Matching a wanted electron affinity across films with (110) faces

Which of 9 films with (110) faces has an electron affinity of 1.0 eV within 0.1 eV? Electron affinity is calculated one candidate at a time with r2SCAN in GPAW 26.7.0.

Below are the mean nearest-neighbour distances of all candidates, as calculated earlier.

| candidate | crystal structure | film | mean nearest-neighbour distance (Å) |
|---|---|---|---|
| InAs(110) | zinc blende | 6.5 Å | 2.630 |
| GaP(110) | zinc blende | 7.8 Å | 2.345 |
| Li2Se(110) | antifluorite | 8.5 Å | 2.535 |
| LiI(110) | rock salt | 10.6 Å | 2.876 |
| BeS(110) | zinc blende | 5.2 Å | 2.048 |
| SrS(110) | rock salt | 4.2 Å | 2.814 |
| SrCaTe2(110) | P4/mmm | 9.7 Å | 3.221 |
| AlAs(110) | zinc blende | 8.0 Å | 2.431 |
| Cs2IBr(110) | P4/mmm | 15.5 Å | 3.777 |

Earlier results for films with (110) faces show that a larger mean nearest-neighbour distance mostly goes with a smaller electron affinity. This guides the choice of candidates.

First candidate: LiI(110), 1.8 eV.

The result is too high, which points to a larger mean nearest-neighbour distance. The next candidate is therefore SrCaTe2(110), with a mean nearest-neighbour distance of 3.221 Å, and it gives 2.5 eV.

Contrary to the rule of thumb, SrCaTe2(110) moved the result away from the target. Something besides mean nearest-neighbour distance matters here. The search goes on. As the value is above the target, Cs2IBr(110) is chosen next for its larger mean nearest-neighbour distance of 3.777 Å. It yields 1.0 eV.

This crystal is the one looked for, and the search ends here.